Finding the biaxial strain in the (010) plane at which the strain normal to the plane of TiVSi4 (Amm2) is -1.8 %, within 0.2 %, took several PBEsol calculations in VASP 6.6.1, which I describe below. I should add that I can only run the calculations at -2.4, -1.2, +1.2 and +2.4 % and at nothing in between.

I started at -1.2 % and got 1.0 %.

The value so far was too high, and since a crystal that is stretched in a plane usually gets thinner across it, the next setting had to lie on the side that corrects this. I chose +2.4 %, which gave -1.8 %. Since this lies within the tolerance, the search was complete after two runs.